Candidate crystals that contain germanium for a prescribed Debye temperature

Which of 11 crystals that contain germanium has a Debye temperature of 241 K, within 10 K? Calculations with MACE-MPA-0 in MACE are run for one candidate at a time.

The following table gives the known mean atomic mass of each candidate.

| candidate | structure | mean atomic mass (u) |
|---|---|---|
| Ge2SnN4 | P2_1/m | 46 |
| YNbSiGeO8 | I-4m2 | 34 |
| Pt2SiGe | P4mm | 123 |
| NiPd2PtGe2 | P-4m2 | 102 |
| CsGeI2Br | P4/mmm | 108 |
| SiGeSn2 | Pm | 85 |
| Mg2SiGeO6 | R3 | 25 |
| GeSn2N4 | P2_1/m | 52 |
| BaScSiGe | Amm2 | 71 |
| Nb2Co2SiGe | P-4m2 | 67 |
| Ni6Ru2Si3Ge | P3m1 | 59 |

Among crystals that contain germanium, a higher mean atomic mass mostly goes with a smaller value of the Debye temperature, according to earlier results. The search uses this relation.

The calculation begins with Mg2SiGeO6 and yields 775 K. The value exceeds the target, so the search moves to a higher mean atomic mass. The next candidate, CsGeI2Br, has 108 u. It yields 156 K. The last two results define a straight line that meets the target at a mean atomic mass near 97 u. The candidate NiPd2PtGe2, with 102 u, comes closest. The calculation gives 236 K. This crystal meets the target of 241 K within the tolerance. Three runs were needed in total.